Calculations with PBEsol in GPAW are made, candidate by candidate, to find which of 11 films with (11-20) faces that contain phosphorus reaches a surface energy of 0.58 J/m² within 0.03 J/m².

Listed below is the mean nearest-neighbour distance of every candidate, as known from earlier calculations.

<table>
<tr><th>candidate</th><th>crystal structure</th><th>film</th><th>mean nearest-neighbour distance (Å)</th></tr>
<tr><td>BeGeAsP(11-20)</td><td>R3m</td><td>7.5 Å</td><td>2.219</td></tr>
<tr><td>B3AsP2(11-20)</td><td>P3m1</td><td>4.9 Å</td><td>1.940</td></tr>
<tr><td>NaLi5P2(11-20)</td><td>P3m1</td><td>4.3 Å</td><td>2.468</td></tr>
<tr><td>K4ZnAsP(11-20)</td><td>R3m</td><td>8.5 Å</td><td>2.774</td></tr>
<tr><td>Hg2PBr(11-20)</td><td>R3m</td><td>8.6 Å</td><td>2.475</td></tr>
<tr><td>TlSbPBr(11-20)</td><td>R3m</td><td>7.9 Å</td><td>2.716</td></tr>
<tr><td>AlInP2(11-20)</td><td>P3m1</td><td>4.0 Å</td><td>2.353</td></tr>
<tr><td>Al2SbP(11-20)</td><td>P3m1</td><td>8.2 Å</td><td>2.416</td></tr>
<tr><td>In2SbP(11-20)</td><td>R3m</td><td>6.6 Å</td><td>2.604</td></tr>
<tr><td>ZnSiP2(11-20)</td><td>R3m</td><td>5.7 Å</td><td>2.233</td></tr>
<tr><td>In2AsP(11-20)</td><td>R3m</td><td>8.5 Å</td><td>2.547</td></tr>
</table>

Among films with (11-20) faces that contain phosphorus, a larger mean nearest-neighbour distance has mostly gone with a lower surface energy in earlier results. The choice of candidate is guided by this.

The first candidate is K4ZnAsP(11-20), with a calculated surface energy of 0.33 J/m².

With the result too low, In2SbP(11-20) is calculated next, as its mean nearest-neighbour distance of 2.604 Å is smaller. The value obtained is 0.52 J/m².

A linear estimate from the last two results places the target at a mean nearest-neighbour distance near 2.550 Å. The closest remaining candidate is In2AsP(11-20), at 2.547 Å, which yields 0.60 J/m².

This result is close enough to 0.58 J/m², and the crystal is taken as the one sought. In total, three runs were made.